We want the share of Ge replaced by Si at which GeP (single layer) has a film height of 4.860 Å, give or take 0.020 Å. The runs below use PBE in VASP. Only the following settings are available for the runs: 0, 16.7, 66.7, 83.3 and 100 %.

The run at 16.7 % is the starting point, and it yields 4.904 Å. Too high, but a single run doesn't show the trend. A second run at 66.7 % gives 4.900 Å. We moved toward the target but didn't reach it, so I continued to 100 %, which gives 4.727 Å. The results at 66.7 % and 100 % fall on either side of the target. A run at 83.3 %, between the two, gives 4.812 Å. Between 66.7 % and 83.3 % the result passes through 4.860 Å, yet both land outside the tolerance. There is no setting in between to try. Of the two, 66.7 % comes closer, giving 4.900 Å. Interpolating linearly, the target would be reached at roughly 74 %.

To keep things easy to follow, all runs are collected below in the order they were done.

```
share replaced (%)  height (Å)
16.7                     4.904
66.7                     4.900
100                      4.727
83.3                     4.812
```